I looked for a crystal with a Young's modulus of 60.22 GPa, within 4.00 GPa, among 12 crystals that contain magnesium, working through them one at a time with PBEsol in VASP. The following table gives the mean nearest-neighbour distance of all the candidates, as found in earlier calculations.

<table>
<tr><th>candidate</th><th>mean nearest-neighbour distance (Å)</th></tr>
<tr><td>Mg3ZnSe2S2 (P4/mmm)</td><td>2.633</td></tr>
<tr><td>Mg3Al2O6 (R3m)</td><td>1.920</td></tr>
<tr><td>MgS (wurtzite)</td><td>2.444</td></tr>
<tr><td>MgZnFeH6 (F-43m)</td><td>1.692</td></tr>
<tr><td>Ca3MgGe2 (Pn-3m)</td><td>3.016</td></tr>
<tr><td>Mg3CdTe3Se (Pmm2)</td><td>2.689</td></tr>
<tr><td>K4Mg4Sb3P (I4mm)</td><td>3.006</td></tr>
<tr><td>MgBe3Se4 (P-43m)</td><td>2.292</td></tr>
<tr><td>Rb2Mg2SbP (P4mm)</td><td>3.017</td></tr>
<tr><td>MgTe (NiAs type)</td><td>2.954</td></tr>
<tr><td>Mg3AsP (Cmme)</td><td>2.605</td></tr>
<tr><td>MgSnB2O6 (R-3)</td><td>1.524</td></tr>
</table>

Among crystals that contain magnesium, a larger mean nearest-neighbour distance has mostly gone with a lower Young's modulus in earlier results, which helped decide which candidate to try.

For Mg3ZnSe2S2, the first one I calculated, the result was 119.80 GPa.

That is too high, so next I took a crystal with a larger mean nearest-neighbour distance: Rb2Mg2SbP, whose mean nearest-neighbour distance is 3.017 Å. It gave 40.06 GPa.

On a straight line through the previous two points the target falls at a mean nearest-neighbour distance of about 2.920 Å. Taking the nearest candidate left, MgTe (2.954 Å), gave 60.72 GPa.

This is therefore the crystal the search was meant to find, reached after three runs.